Among 13 crystals of space group R3m, we want the one that reaches a volume per atom of 14.428 Å³, within 0.700 Å³. We compute the volume per atom with PET-MAD-S 1.6 in UPET 0.3.1, one crystal after another.

For each candidate, the mean atomic mass is already known. Here it is:

```
candidate,mean atomic mass (u)
Zn3Cd2SeS4,62.8
Si6GeC3,27.7
SbTe3,126.1
HfSi4C5,35.1
ZnGeSb2,95.4
Si7Pb3,81.8
AlInSbP,73.6
PbSb2P2I2,109.5
GaIn4Sb2P3,86.5
CaScGaN2,36.6
AlGaSbAs,73.3
GeSn,95.7
LaCuSbCl,89.9
```

We lean on a trend from earlier results. In crystals of space group R3m, the ones with a higher mean atomic mass mostly show a larger volume per atom, and that tells us where to look.

Our first calculation, for Zn3Cd2SeS4, gives a volume per atom of 22.446 Å³.

Too high. We move to a lower mean atomic mass and take HfSi4C5, whose mean atomic mass is 35.1 u. It gives 11.444 Å³.

The linear estimate from our last two results points to a mean atomic mass of about 42.6 u. We take CaScGaN2, nearest at 36.6 u, and get 14.052 Å³.

This crystal fits 14.428 Å³, and the search ends here after three runs.